Target: a substitution energy of 1.157 eV, within 0.200 eV. Candidates: 12 chlorine-doped crystals. Method: PBE in VASP 6.6.1, one candidate per run. The change in volume per atom of the candidates, from earlier calculations, is listed below.

```
candidate  crystal structure                                                              defect  change in volume (%)
YB2                   P6/mmm  Cl-doped, −1% biaxial strain in the (0001) plane, cell of 24 atoms                  1.94
MgCdTe2                 P3m1                                          Cl-doped, cell of 36 atoms                  0.19
Cd3TeSeS                P3m1                                          Cl-doped, cell of 36 atoms                  2.23
K2S             antifluorite                                          Cl-doped, cell of 24 atoms                  3.28
Mg5ZnO6                 C2/m                                          Cl-doped, cell of 24 atoms                  9.41
PbS                rock salt                                          Cl-doped, cell of 32 atoms                  0.84
Cd4HgS5                  R3m                                          Cl-doped, cell of 30 atoms                  2.65
La3GaBr3               Pm-3m                                          Cl-doped, cell of 28 atoms                 -0.65
MgHgS2                   R3m                                          Cl-doped, cell of 28 atoms                  2.92
LaB4C2                  Amm2                                          Cl-doped, cell of 28 atoms                 13.32
Pd2Te2SeS                 Pm                                          Cl-doped, cell of 24 atoms                  0.79
CeO2                fluorite                                          Cl-doped, cell of 24 atoms                  5.60
```

In earlier results for chlorine-doped crystals, a higher substitution energy mostly comes with a larger change in volume per atom. Candidates are chosen with this in mind.

First, Cl-doped CeO2: the substitution energy is 3.787 eV.

Since the value is too high, we try Cl-doped MgCdTe2. Its change in volume per atom of 0.19 % is smaller. The result is 0.217 eV.

The last two results suggest, by a linear estimate, a change in volume per atom of about 1.61 %. Cl-doped YB2 is closest among those left, at 1.94 %. It yields 1.140 eV.

This crystal is the one sought, and the search stops.